Among 9 crystals that contain sodium, we want one whose minimum direct gap comes to 2.739 eV, within 0.300 eV. The calculations use DD-r2SCANH in VASP, one candidate at a time. A different method, PBEsol, was used earlier to relax the crystal structures. We already have the mean atomic mass for all candidates, as listed here:

\begin{tabular}{lr}
\hline
candidate & mean atomic mass (u) \\
\hline
Na2AlH4ClO4 (P4/nmm) & 14.70 \\
NaTaO2 (P6\_3/mmc) & 58.98 \\
Na2ScH4ClO4 (P4/nmm) & 16.20 \\
Na2BH4ClO4 (P4/nmm) & 13.36 \\
Na2GaH4ClO4 (P4/nmm) & 18.27 \\
NaAl2AgTe4 (I-4) & 86.90 \\
NaTaO3 (cubic perovskite) & 50.39 \\
Na2InH4ClO4 (P4/nmm) & 22.02 \\
NaHS (Pmc2\_1) & 18.69 \\
\hline
\end{tabular}

Earlier results tell us something useful about crystals that contain sodium: when the mean atomic mass is higher, the minimum direct gap is mostly smaller. This guides which candidate we pick.

First we calculate NaHS and get a minimum direct gap of 6.026 eV.

To bring the value down, we go to a crystal with a higher mean atomic mass: NaTaO3, at 50.39 u. This gives 5.068 eV.

The value is above the target. We move to a higher mean atomic mass and pick NaAl2AgTe4, with 86.90 u, which gives 2.701 eV.

This is the one we were after, with the target of 2.739 eV met, and the search ends after three runs.